**Band gap among crystals of space group I-4 that contain selenium**

Our aim was to find a candidate among 12 crystals of space group I-4 that contain selenium with a band gap within 0.06 eV of 3.06 eV. The calculations were done one crystal at a time in GPAW with PBE0@PBE. The structures we used were relaxed beforehand with a different method, PBEsol.

We already have the mean atomic mass for all candidates. It is given in the following table.

| candidate | mean atomic mass (u) |
|---|---|
| LiSiBSe4 | 51.7 |
| CdGePbSe4 | 101.2 |
| Li2AlInSe4 | 58.9 |
| BPSe4 | 59.6 |
| Al2CdSe4 | 68.9 |
| Ga2CdSe4 | 81.1 |
| ZnAl2Se4 | 62.2 |
| LiIn2AgSe4 | 82.5 |
| ZnIn2Se4 | 87.3 |
| MgZnCd2Se4 | 78.8 |
| ZrSnSe4 | 87.6 |
| ZnAlInSe4 | 74.7 |

Previous results for crystals of space group I-4 that contain selenium suggest that the mean atomic mass and the band gap tend to move in opposite directions: a higher mean atomic mass mostly means a smaller band gap. We let this guide our choice.

For ZrSnSe4, our first candidate, we get a band gap of 2.35 eV. The result is too low. ZnAlInSe4, with a mean atomic mass of 74.7 u, is a candidate with a lower mean atomic mass, and it gives 3.06 eV. This crystal fits the target of 3.06 eV, and the search ends after two runs.